# Adjustment of biaxial strain in the (001) plane to reach a prescribed density for HfGeO4 (Cmmm)

The biaxial strain in the (001) plane at which the density of HfGeO4 (Cmmm) reaches 8.15 g/cm³ within 0.02 g/cm³ is sought. It is determined by LDA calculations with VASP. The settings available for runs are limited to -1, 0, +1 and +2 %.

A first run is made at +1 %, giving 8.05 g/cm³.

It is known that stretching a crystal usually lowers its density. With the current value too low, -1 % was therefore chosen next, and 8.27 g/cm³ was obtained.

From a straight line through the last two results, the target is expected at about +0.1 %. The run at 0 %, the nearest possible, gives 8.16 g/cm³.

This is within the tolerance, and the search ends.